**Finding the pressure that gives MgGeO2 (P4mm) a set mean nearest-neighbour distance**

Which pressure gives MgGeO2 (P4mm) a mean nearest-neighbour distance of 2.0137 Å, within 0.0020 Å? Runs with rev-vdW-DF2 in VASP settle it. Runs can be done only at 0, 1.5, 3 and 6 GPa.

We start at 0 GPa and obtain 2.0313 Å. The value so far is too high. Since pressure usually brings the atoms closer together, the next setting is 3 GPa, which gives 2.0194 Å.

Right direction, too small a step. The next run is further on, at 6 GPa, and gives 2.0105 Å. Between the neighbouring settings 3 GPa and 6 GPa the result passes 2.0137 Å, yet both miss the tolerance. The nearer is 6 GPa at 2.0105 Å, and interpolating between them gives roughly 4.9 GPa.